Among 10 crystals of space group R3, which one has a band gap of 1.56 eV? The tolerance is 0.10 eV. Candidates are calculated one after another with PBEsol in CP2K 2026.2. The crystal structures were relaxed beforehand with PBE. The following table gives the mean atomic mass of all candidates. These values were available before the search.

| candidate | mean atomic mass (u) |
|---|---|
| HfTiMn2O6 | 43.22 |
| Li2TaOsO6 | 48.11 |
| Li2NbPS6 | 33.01 |
| NaLiTaNbO6 | 39.98 |
| Li2NbOsO6 | 39.30 |
| AlRuBi2O6 | 64.20 |
| Li2VOsO6 | 35.10 |
| Sc3AlO6 | 25.78 |
| LiNb2HO6 | 28.98 |
| KLiTaNbO6 | 41.59 |

Earlier results for crystals of space group R3 show that those with a higher mean atomic mass mostly have a smaller band gap. This trend guides the choice of candidates.

The calculation for KLiTaNbO6 comes first. It yields 2.56 eV.

The result exceeds the target. So we choose Li2TaOsO6, whose mean atomic mass is higher at 48.11 u. Its result is 0.00 eV.

The target is estimated at a mean atomic mass of about 44.14 u by a straight line through the last two points, and HfTiMn2O6, with 43.22 u, is the closest remaining choice. It gives 1.56 eV.

This matches the target of 1.56 eV within the tolerance. It is the crystal that was sought.